Among 13 crystals that contain tungsten, a crystal with a volume per atom of 19.504 Å³, to within 0.300 Å³, was sought. Candidates were calculated one after another with PET-OMat-S+D3(BJ), using UPET. The table below gives the known mean atomic mass of each candidate.

```
candidate,mean atomic mass (u)
W4Se3S5 (P1),94
W2TeSe3 (P3m1),122
W3MoTeSe4S3 (Pm),99
Sr2NiWO6 (Fm-3m),51
In6WO12 (R-3),56
WMoTe4 (C2/m),132
WMoSeS3 (Cm),76
WMoTeSe3 (P3m1),107
W2Se3S (P2/m),106
W3MoSe4S4 (Cm),91
W3MoSe8 (Pmm2),107
W3MoSe4S4 (Pm),91
W2SeS3 (Pmn2_1),90
```

In earlier results for crystals that contain tungsten, crystals whose mean atomic mass was higher mostly also had a larger volume per atom. Candidates were chosen with this in mind.

The first candidate was W2TeSe3, whose volume per atom came out as 21.047 Å³. The value lay above the target, so the search moved to a lower mean atomic mass. For WMoTeSe3, with 107 u, the calculation gave 20.943 Å³. As the value exceeded the target, the next candidate was W4Se3S5, whose mean atomic mass was lower at 94 u. The result was 18.520 Å³. A straight line through the last two results put the target at a mean atomic mass of about 99 u. Of the candidates left, W3MoTeSe4S3 came nearest, at 99 u, and it gave 19.558 Å³. The crystal was therefore the one sought, and the search concluded.